The question considered is which biaxial strain in the (100) plane brings the band gap of Mg2PN3 (Cmc2_1) to 5.13 eV, with a tolerance of 0.02 eV. It is answered by HSE06 calculations in VASP. Calculations are available only at the following settings: -2.4, -1.2, 0, +1.2 and +2.4 %.

The first run, at -2.4 %, gives 5.33 eV. A value that is too high at the outermost setting leaves only one direction open. This was the outcome of the first run, and the search continued with 0 %, which gave 5.13 eV. This is within the tolerance, and the search ends here.